On the share of Nb replaced by V required for a prescribed lattice parameter c of TaNbN2 (P-6)

At which share of Nb replaced by V does the lattice parameter c of TaNbN2 (P-6) come to 5.706 Å, within 0.010 Å? This is determined from PET-OMat-S calculations carried out in UPET. Only the settings 0, 33.3, 66.7 and 100 % are accessible to the calculations.

The first run, at 100 %, gives 5.609 Å. The search began at an extreme of the available settings. The value obtained there was too low, which leaves only settings on one side. Of these, 66.7 % is taken next and gives 5.708 Å. Since this is within the tolerance, the search terminates here, having required two runs.